### Adjustment of biaxial strain in the (001) plane for a prescribed mean nearest-neighbour distance of ZnGeN2 (Pna2_1)

Sought: the biaxial strain in the (001) plane that gives ZnGeN2 (Pna2_1) a mean nearest-neighbour distance of 1.9235 Å, within 0.0020 Å. All runs were made with LDA in SIESTA. No settings other than 0, +1.5, +3 and +4.5 % were considered in the calculations.

The value obtained in the first run, at 0 %, is 1.8936 Å.
The next run used +3 %, which gave 1.9180 Å. This setting was chosen on the side indicated by physics, since stretching a crystal usually moves its atoms apart and the preceding value was too low.
The last step was in the right direction but insufficient, so the search is continued at +4.5 %, where 1.9244 Å is obtained.
The deviation from the target is within the tolerance. The search was therefore closed.
From an interpolation between the runs, exactly 1.9235 Å is expected at about +4.29 %.